# Finding the share of In replaced by Al that sets the refractive index at 193 nm of GaInSbAs (P2)

The aim is to find the share of In replaced by Al at which GaInSbAs (P2) has a refractive index at 193 nm of 1.433 within 0.005, using TASK calculations in VASP 6.6.1. Crystal structures were taken from earlier PBEsol relaxations. Runs are available only at 0, 33.3, 66.7 and 100 %.

We begin at 0 % and obtain 1.386. A run at one limit of the range gave a value that is too low. The search can only move inward from there. Next comes 66.7 %, with a result of 1.475. The last two results, joined by a straight line, point to about 35 %. We run the nearest available setting, 33.3 %, and obtain 1.436. This is within the tolerance, and the search ends.

For reference, the runs are listed below in the order performed.

| share replaced (%) | refractive index at 193 nm |
|---|---|
| 0 | 1.386 |
| 66.7 | 1.475 |
| 33.3 | 1.436 |